Strain along a shortest lattice vector under uniaxial stress needed to reach a target ionisation energy in ZrHfSn4S12 (single layer)

The task is to find the strain along a shortest lattice vector under uniaxial stress at which ZrHfSn4S12 (single layer) has an ionisation energy of 6.84 eV, to within 0.01 eV. The calculations use PBE in GPAW. Keep in mind that runs exist only for 0, +1, +2 and +4 %, so the answer must be one of these settings.

A first calculation at 0 % yields 6.66 eV. Run one used an extreme setting and fell short of the target. With only one direction left to try, +1 % came next and gave 6.72 eV. The direction was right but the step too short. A run further on, at +2 %, gives 6.78 eV. The value came closer to the target but did not reach it, so the next run is at +4 %, further along. The result is 6.84 eV. That result is close enough to the target of 6.84 eV, and no further runs are needed.